Calculations with SevenNet at the SevenNet-0 level were carried out candidate by candidate to find which of 11 crystals of space group Pmm2 has a formation energy of -2.5462 eV/atom within 0.0900 eV/atom. The table below gives the known mean atomic mass for all candidates.

| candidate | mean atomic mass (u) |
|---|---|
| LaTaSn2O6 | 65.33 |
| HgPbSeS | 129.71 |
| KZr2BiO6 | 52.65 |
| MgZr2PbO6 | 50.99 |
| AlGaSbP | 62.36 |
| Ga2In2SbAsP2 | 78.46 |
| TiNbCo2 | 64.66 |
| HfMoN2 | 75.61 |
| HfTiW2Si4 | 88.30 |
| Ca2LaTaO6 | 49.60 |
| Pd7PtSi4 | 87.70 |

For crystals of space group Pmm2, earlier results indicate that the formation energy is mostly higher where the mean atomic mass is higher. We use this to guide the choice.

1. The search starts with HgPbSeS, which yields a formation energy of -0.2805 eV/atom.
2. With the result above the target, we turned to Pd7PtSi4, whose mean atomic mass of 87.70 u is lower, and found -0.6237 eV/atom.
3. As the result is too high, MgZr2PbO6 was taken next because of its lower mean atomic mass, 50.99 u, and it gives -2.5760 eV/atom.

Since this lies within the tolerance, this crystal is the one that was looked for, and three runs were needed in all.